**Searching crystals of space group Cm that contain nitrogen for a given maximum zone-centre phonon frequency without LO shift**

This page records a search among 16 crystals of space group Cm that contain nitrogen for a maximum zone-centre phonon frequency without LO shift of 1017.3 cm⁻¹ (tolerance 10.0 cm⁻¹). Each candidate was calculated individually with PBEsol as implemented in VASP.

The table below gives, for each candidate, the volume per atom obtained in earlier calculations.

| candidate | volume per atom (Å³) |
|---|---|
| Al2GaInN4 | 11.88 |
| YAl3N4 | 12.17 |
| Sc5AlN6 | 12.65 |
| AlGaIn4N6 | 13.83 |
| ScGaB2N4 | 9.01 |
| YAl2GaN4 | 12.43 |
| Al3Ga2P4N | 17.90 |
| GaAl3N4 | 10.69 |
| YSc4InN6 | 11.95 |
| Al2GaPN2 | 13.38 |
| Al2GaSb2N | 20.97 |
| Si2GeSn3N8 | 11.01 |
| YScIn2N4 | 12.68 |
| AlGaB2N4 | 8.26 |
| ScAl3N4 | 11.34 |
| Al4PN3 | 12.60 |

Earlier results for crystals of space group Cm that contain nitrogen show that those with a larger volume per atom mostly have a lower maximum zone-centre phonon frequency without LO shift. This tendency guides the choice of the next candidate. For ScAl3N4, the first candidate, the calculated maximum zone-centre phonon frequency without LO shift is 733.5 cm⁻¹. As the result falls short of the target, the search moves to a smaller volume per atom. The next candidate, ScGaB2N4 (9.01 Å³), yields 972.4 cm⁻¹. Linear estimate from the last two points: target at a volume per atom of about 8.57 Å³. Closest remaining candidate: AlGaB2N4, at 8.26 Å³. Result: 1016.2 cm⁻¹. This is the crystal that was looked for, and the search concludes after three runs.